### The share of Ga replaced by Al needed for a chosen maximum zone-centre vibration frequency in Ga8SbP7 (Cm)

The question is at which share of Ga replaced by Al the maximum zone-centre vibration frequency of Ga8SbP7 (Cm) reaches 425.64 cm⁻¹, within 2.00 cm⁻¹. We answer it with SevenNet-0 calculations in SevenNet 0.13.0. Any run has to use one of 12.5, 62.5, 75 and 100 %. Settings in between are not available.

We start at 100 % and get 435.15 cm⁻¹. The first run used an end of the available range and gave a value above the target. Only settings on one side remain, so 62.5 % is run next. It gives 426.44 cm⁻¹. That is within the tolerance, so the search stops here.